Setting the minimum direct gap of BP (zinc blende) through adjustment of the pressure

Using Elk with revPBE, a series of runs is made to locate the pressure at which the minimum direct gap of BP (zinc blende) matches 3.514 eV to within 0.009 eV. The geometries used here are not relaxed with the same method as the properties. They come from an earlier relaxation with PBEsol. The available runs are restricted to 0, 5, 10 and 20 GPa.

A first calculation at 0 GPa returns 3.427 eV. Next is 10 GPa, which gives 3.515 eV. It was chosen because the first run, at an extreme of the range, gave a value below the target, so only one side of the range was left to search. That lies within tolerance of the target of 3.514 eV, and the search stops after two runs. Interpolation between the results puts the setting for exactly 3.514 eV at approximately 9.89 GPa.